At which pressure does the minimum direct gap of RbLaO2 (R-3m) come to 3.21 eV, within 0.01 eV? Calculations with AM05 in Quantum ESPRESSO 7.5 answer this. No values are stored for settings other than 0, 2.5, 5 and 7.5 GPa.

First, at 0 GPa: 3.47 eV. Starting from an end of the range produced a value that was too high, so all remaining candidates lie on one side. Next in line is 2.5 GPa, with a result of 3.39 eV. Drawing a straight line through the last two results puts the target near 8.1 GPa. The closest setting on offer, 7.5 GPa, gives 3.21 eV. This is within the tolerance, so the search ends here.

Each run mentioned so far is given below, in order of execution.

```
pressure (GPa)	minimum direct gap (eV)
0	3.47
2.5	3.39
7.5	3.21
```